The task: find the biaxial strain in the (001) plane at which ZrTiSi2 (Pmn2_1) has a volume per atom of 16.08 Å³, within 0.02 Å³. We use MACE-MPA-0 in MACE for each run. The calculations can be done at -0.5, 0, +0.5 and +1 %. No other settings are available.

The first run, at 0 %, gives 16.21 Å³.

The last value was too high. Since stretching a crystal usually gives it more volume, the right move is toward −0.5 %. The result there is 16.09 Å³.

That is within the tolerance, so the search stops here.